# Search over share of In replaced by Ga for a given volume per atom of ScInN2 (P3m1)

The question is which share of In replaced by Ga brings the volume per atom of ScInN2 (P3m1) to 14.20 Å³, with a tolerance of 0.08 Å³. It is answered with LDA calculations in CP2K 2026.2. No runs can be made at settings other than 0, 33.3, 66.7 and 100 %.

Starting at 100 %, the result is 12.50 Å³.
Starting from an extreme setting gave a value that is too low. That leaves settings on one side only, and the next run, with 33.3 %, gives 13.70 Å³.
A straight line through the last two runs reaches the target at about 6 %. The nearest available setting is 0 %, which gives 14.18 Å³.
This is within the tolerance, and the search ends here.